Question: at which pressure does the lattice parameter b of KLaZrTiO6 (P2/m) reach 4.0339 Å, within 0.0020 Å? Calculations with PBE in Quantum ESPRESSO 7.5 are used to answer it. Runs are possible only at the following settings: 0, 1.5, 3, 4.5 and 6 GPa.

Run 1 is made at 0 GPa. Result: 4.0658 Å. So far the result is too high. It is known that pressure usually shortens the lattice parameters. The next setting is therefore 3 GPa, and it yields 4.0487 Å. Fitting a straight line to the last two results puts the target near 5.6 GPa. The run is made at 6 GPa, the nearest available setting, and gives 4.0332 Å. With this result inside the tolerance of the target, the search is complete.